# Selecting among films with (11-20) faces by surface energy

Which of the 13 films with (11-20) faces has a surface energy of 0.79 J/m²? A result within 0.10 J/m² is accepted, and the surface energy is obtained for each candidate separately from SevenNet-l3i5 calculations in SevenNet 0.13.0.

The table below lists the mean nearest-neighbour distance of the candidates, taken from earlier calculations.

```
candidate       crystal structure    film  mean nearest-neighbour distance (Å)
LiGaTe2(11-20)                R3m  11.0 Å                                 2.60
Al4AsP3(11-20)                R3m   7.8 Å                                 2.36
SnPbTeS(11-20)                R3m   4.3 Å                                 2.75
ThAl2(11-20)               P6/mmm  11.0 Å                                 2.79
Lu(11-20)                     hcp  10.5 Å                                 3.38
Hf3TiC4(11-20)               R-3m   8.0 Å                                 2.18
Ti2O(11-20)             CdI2 type   4.5 Å                                 2.02
CrSb(11-20)             NiAs type   8.0 Å                                 2.68
CrP(11-20)              NiAs type   6.0 Å                                 2.26
MgZnO2(11-20)                P3m1   9.8 Å                                 1.95
In3As2P(11-20)               P3m1   8.5 Å                                 2.62
InAs(11-20)              wurtzite   4.4 Å                                 2.65
TaN(11-20)                WC type   8.8 Å                                 2.16
```

The selection is guided by earlier results for films with (11-20) faces, in which a larger mean nearest-neighbour distance mostly accompanies a lower surface energy. For LiGaTe2(11-20), taken first, the surface energy comes out as 0.14 J/m². The value lies below the target. A candidate with a smaller mean nearest-neighbour distance is therefore needed, and Al4AsP3(11-20), with 2.36 Å, is calculated, giving 0.83 J/m². Since the target of 0.79 J/m² is met within the tolerance, this crystal is taken as the answer.